Question: at which biaxial strain in the (001) plane does the minimum direct gap of B3Sb2As (Imm2) come to 1.144 eV, within 0.005 eV? I answer it with PBEsol calculations in Quantum ESPRESSO. I have no settings other than -1.5, -0.75, 0, +0.75 and +1.5 % to work with.

The first run, at -1.5 %, gives 1.236 eV.

I started at one end of the available settings and the value was too high. Every remaining setting lies on one side. With -0.75 % the value is 1.225 eV.

Closer, not there yet. I continue to +0.75 % and get 1.170 eV.

The last two points, joined by a straight line, put the target near +1.46 %. Closest available: +1.5 %. It gives 1.141 eV.

This result is within the tolerance, so no further runs are needed.